This section determines the biaxial strain in the (0001) plane required for NbSbBr (P3m1) to reach a volume per atom of 24.145 Å³ within 0.030 Å³. All runs were performed in SIESTA at the vdW-DF-cx level. Calculations are available only at -1, -0.5, 0, +0.5 and +1 %.

An initial calculation at 0 % resulted in 23.832 Å³. As the result is too low and stretching a crystal usually gives it more volume, the search was moved accordingly. With +0.5 %, 23.990 Å³ was obtained. From a straight line through the last two points, the target is expected at approximately +0.99 %, so the nearest available setting, +1 %, was used next, giving 24.142 Å³. The required value of 24.145 Å³ is reproduced within the tolerance. No further settings were tried.